Consider AlSb (zinc blende). Calculations with PBEsol in Quantum ESPRESSO are used to find the pressure at which its lattice parameter a equals 5.971 Å, to within 0.020 Å. In this exercise the calculations can be carried out only at the settings 0, 2, 4 and 8 GPa, so the answer must be chosen from among these values.

We begin at 0 GPa and obtain 6.155 Å. So far the value is too high. Since pressure usually shortens the lattice parameters, the next setting should lie on the side that corrects this, and we therefore try 2 GPa, which gives 6.085 Å.

If the last two results are joined by a straight line, the target falls at about 5.3 GPa. We calculate at 4 GPa, the available setting nearest to it, and get 6.024 Å. That moved towards the target without reaching it, so the next run goes on to 8 GPa and yields 5.922 Å. The settings 4 GPa and 8 GPa are neighbours among those available, and the target of 5.971 Å lies between their results, yet neither result falls within the tolerance. The closer of the two is 8 GPa, with 5.922 Å. A straight line drawn between the two results would reach the target at about 6.1 GPa.